Searching crystals of two elements for one with the wanted maximum zone-centre phonon frequency without LO shift

Among 10 crystals of two elements, the aim was to find one whose maximum zone-centre phonon frequency without LO shift is 159.8 cm⁻¹, give or take 20.0 cm⁻¹. Each candidate was calculated in turn with optB86b-vdW, using VASP.

The candidates' bulk moduli, from calculations done earlier, are set out in this table:

| candidate | structure | bulk modulus (GPa) |
|---|---|---|
| SiGe | zinc blende | 76 |
| Pd2Si | antifluorite | 169 |
| AlSb | zinc blende | 52 |
| CdSe | zinc blende | 49 |
| VC | rock salt | 316 |
| GaN | zinc blende | 181 |
| AlCo | CsCl type | 187 |
| ThBi | NiAs type | 70 |
| ThSn3 | Cu3Au type | 74 |
| ScN | rock salt | 210 |

Earlier results for crystals of two elements show that those with a higher bulk modulus mostly have a higher maximum zone-centre phonon frequency without LO shift, and I used that to guide the choice. The first candidate was AlSb, with a maximum zone-centre phonon frequency without LO shift of 309.3 cm⁻¹. Too high, so I moved to a crystal with a lower bulk modulus, namely CdSe (49 GPa), which gave 163.1 cm⁻¹. This crystal fits the target, so no further candidates needed checking.